At which pressure does the minimum direct gap of CSO (R3m) come to 5.746 eV, within 0.040 eV? Calculations with HSE06+D3 in VASP answer this. For this exercise, the available settings are limited to 0, 1.5, 3 and 4.5 GPa.

A first calculation at 0 GPa yields 6.373 eV.

Since the starting setting was an extreme one and its result came out too high, the search can only move in one direction. Trying 1.5 GPa gives 6.102 eV.

From a linear estimate based on the last two runs, the target lies near 3.5 GPa. The closest setting we can use is 3 GPa, giving 5.855 eV.

Continuing in the same direction, a run at 4.5 GPa yields 5.667 eV.

Since 5.746 eV lies between the results for the adjacent settings 3 GPa and 4.5 GPa, and neither is within the tolerance, no available setting fits. The best we can report is 4.5 GPa, giving 5.667 eV. Linear interpolation between the two suggests about 3.9 GPa.